Required biaxial strain in the (0001) plane for a given in-plane stress of YAlO3 (R-3c)

I want to know at what biaxial strain in the (0001) plane the in-plane stress of YAlO3 (R-3c) comes to 8.44 GPa, within 1.00 GPa, and I determine this from PBE calculations run in ABINIT. I can run the calculation at -2, -1, +1 and +2 % and at no other setting.

My first setting was +1 %, which gives 4.60 GPa. It is known that more stretching needs more tensile stress. The value I have is too low, so I stepped to +2 % on the appropriate side and obtained 8.90 GPa. This is close enough to the target of 8.44 GPa, and the search ends after two runs. Exactly 8.44 GPa would need about +1.89 %, interpolated between the runs.